# Which of the crystals of space group I4/mmm that contain boron reaches the target volume per atom

The study searches 15 crystals of space group I4/mmm that contain boron for one with a volume per atom of 11.91 Å³, within 0.50 Å³. We compute the volume per atom for one candidate after another, using PBE in VASP. For every candidate, we know the mean atomic mass in advance, as the table shows.

| candidate | mean atomic mass (u) |
|---|---|
| Al3B2As | 29.6 |
| BP3 | 25.9 |
| TlB2 | 75.3 |
| BP2 | 24.3 |
| TiB3 | 20.1 |
| InB3 | 36.8 |
| Zr2TiB2 | 50.4 |
| NaY2B2 | 44.5 |
| Pr2B | 97.5 |
| B3O | 12.1 |
| PbB2 | 76.3 |
| B5P3 | 18.4 |
| IrB3 | 56.2 |
| Al3B2N5 | 17.3 |
| ZrB3 | 30.9 |

Earlier results for crystals of space group I4/mmm that contain boron show that those with a higher mean atomic mass mostly have a larger volume per atom. This guides the choice of candidates. For Al3B2N5, the first candidate, we obtain a volume per atom of 7.48 Å³. Since the value lies below the target, we choose a higher mean atomic mass and calculate InB3 (36.8 u), which gives 11.70 Å³. That matches the target of 11.91 Å³, and the search stops after two runs.